Search among crystals that contain vanadium by basal-plane product of resistivity and mean free path

Calculations with PBEsol in the unnamed plane-wave code, done for one candidate at a time, are used to find which of 10 crystals that contain vanadium has a basal-plane product of resistivity and mean free path of 8.8 ×10⁻¹⁶ Ω m², within 0.3 ×10⁻¹⁶ Ω m². Known values of Fermi velocity, from earlier calculations, are collected in the table below for all candidates.

| candidate | mean Fermi velocity (×10⁵ m/s) |
|---|---|
| VWN2 (P-6m2) | 4.50 |
| HfVGe2 (P4/mmm) | 2.52 |
| V3W (P4/mmm) | 3.98 |
| NbVSi (P3m1) | 4.21 |
| TiVGe2 (P4/mmm) | 2.47 |
| NbVBC (P3m1) | 5.32 |
| ZrVB2 (P4/mmm) | 6.16 |
| TiVC (R3m) | 2.77 |
| ZrVSi2 (P4/mmm) | 2.94 |
| NbVN2 (P3m1) | 2.75 |

In earlier results for crystals that contain vanadium, those with a higher Fermi velocity were mostly the ones with a smaller basal-plane product of resistivity and mean free path. This is used to pick the next candidate.

The first candidate is TiVGe2, with a basal-plane product of resistivity and mean free path of 14.1 ×10⁻¹⁶ Ω m².

With the value above the target, NbVSi is tried next for its higher Fermi velocity of 4.21 ×10⁵ m/s. The result is 9.8 ×10⁻¹⁶ Ω m².

The last two results, joined by a straight line, point to a Fermi velocity of about 4.61 ×10⁵ m/s. Taking VWN2 (4.50 ×10⁵ m/s), the closest remaining, gives 8.6 ×10⁻¹⁶ Ω m².

The target of 8.8 ×10⁻¹⁶ Ω m² is met within the tolerance by this crystal, and no further candidates are needed.